Dependence of the mean nearest-neighbour distance of CdSn3O4 (single layer) on the strain along the line at right angles to a shortest lattice vector under uniaxial stress and choice of a working point

For CdSn3O4 (single layer), the strain along the line at right angles to a shortest lattice vector under uniaxial stress is to be found at which the mean nearest-neighbour distance comes to 2.2373 Å ± 0.0009 Å. Each setting is calculated with MACE-MPA-0 in MACE 0.3.16. We can perform runs at -2, -1, 0, +1 and +2 %, but at no other settings.

The first run, at 0 %, gives 2.2326 Å. Because stretching a crystal usually moves its atoms apart, a result that is too low tells us which side to search next. The protocol takes +2 % and obtains 2.2419 Å. A straight line through the last two runs reaches the target at about +1.0 %. The nearest available setting is +1 %, which gives 2.2371 Å. The result lies close enough to the target of 2.2373 Å, and the search stops after three runs.